**Dependence of the density of TaAlO4 (C2/m) on biaxial strain in the (001) plane**

Target: density of TaAlO4 (C2/m) equal to 6.60 g/cm³ (tolerance 0.02 g/cm³). Varied: biaxial strain in the (001) plane. Method: PET-OMAD-S, UPET 0.3.1. The permitted settings are -3.6, -2.4, -1.2 and 0 %. No other values can be requested.

Starting value: 6.38 g/cm³ at 0 %. The current value is too low. Since stretching a crystal usually lowers its density, the next setting is -2.4 %, which gives 6.60 g/cm³. This is within the tolerance, and the search ends.